# Selection of a crystal from films that contain aluminium by its ionisation energy

Among 8 films that contain aluminium, we look for an ionisation energy of 5.758 eV, within 0.040 eV, by computing one candidate at a time with HSE06@PBE in GPAW 26.7.0. Before computing these values, we optimize the structures with r2SCAN.

We list the band gap of all candidates, taken from earlier calculations, in the table below.

| candidate | crystal structure | film | band gap (eV) |
|---|---|---|---|
| Al2InAs3(11-20) | P3m1 | 6.2 Å | 1.1 |
| AlAs(110) | zinc blende | 12.0 Å | 1.7 |
| AlP(11-20) | wurtzite | 7.7 Å | 2.7 |
| AlGa4As5(100) | Imm2 | 8.1 Å | 1.7 |
| AlGa2Sb2As(010) | Imm2 | 8.6 Å | 1.3 |
| KAlMo2O8(10-10) | P-3m1 | 4.9 Å | 2.0 |
| Al2AsP(110) | Pmn2_1 | 10.2 Å | 2.4 |
| AlGa2InP4(010) | Cm | 5.9 Å | 1.9 |

The choice follows a trend from earlier results: among films that contain aluminium, a larger band gap mostly comes with a higher ionisation energy.

1. For AlGa2InP4(010), the first candidate, the calculation gives 6.070 eV.
2. This is too high, so we turn to a crystal with a smaller band gap: AlAs(110), with a band gap of 1.7 eV, gives 5.736 eV.

The crystal thus meets the target of 5.758 eV, and no further candidate is needed.